**Controlling the gap between filled and empty levels of TiSiGe2N4O2 (P1) with the share of N replaced by C: a worked exercise**

Exercise: find the share of N replaced by C for which the gap between filled and empty levels of TiSiGe2N4O2 (P1) equals 2.64 eV to within 0.09 eV. We use PBE, as implemented in GPAW with local orbitals. The geometries used here come from an earlier relaxation with PBEsol. The calculations are limited to the settings 0, 8.33, 12.5 and 25 %.

We begin at 25 %. The result is 0.78 eV. A first result below the target at the outermost setting leaves only one direction open. The search therefore turns to 8.33 % and finds 1.00 eV. That step was in the right direction, but too short. The next run is at 0 %. It yields 2.60 eV. The result at 0 %, 2.60 eV, is close enough to 2.64 eV. We stop after three runs.